### The lattice parameter a across crystals with the rutile structure and the crystal closest to a target

Target: a lattice parameter a of 4.7675 Å, with a tolerance of 0.1000 Å, from a pool of 8 crystals with the rutile structure. We calculate candidates one by one with r2SCAN+D3(BJ) in VASP 6.6.1.

For all candidates the mean atomic mass is known in advance:

```
candidate  mean atomic mass (u)
SeI2                     110.92
MgF2                      20.77
GeO2                      34.88
TeBr2                     95.80
TeI2                     127.13
CS2                       25.38
SnO2                      50.24
PbO2                      79.73
```

For crystals with the rutile structure, earlier results point to a pattern: when the mean atomic mass is higher, the lattice parameter a is mostly larger as well. We choose candidates with that in mind.

1. First up is GeO2, which gives 4.4114 Å.
2. Since that is too low, we choose SnO2, with a higher mean atomic mass of 50.24 u, and obtain 4.7532 Å.

The search stops with this crystal, since it is the one we were looking for.